Finding the pressure that gives Mo (bcc) a chosen density

The task is to find the pressure at which Mo (bcc) has a density of 10.59 g/cm³, within 0.02 g/cm³, using r2SCAN in GPAW 26.7.0. The choice is limited to 0, 3, 6, 9 and 12 GPa, since runs are possible only there.

The first run, at 0 GPa, gives 10.15 g/cm³. 3 GPa comes next and gives 10.26 g/cm³. It was chosen because the value so far is too low and pressure raises the density.

The last two runs, joined by a straight line, point to about 12.0 GPa. At 12 GPa, the nearest available setting, the value is 10.58 g/cm³. The target is reached at 12 GPa, where the value is 10.58 g/cm³.

All runs described above are collected here in order.

```
pressure (GPa)  density (g/cm³)
0                         10.15
3                         10.26
12                        10.58
```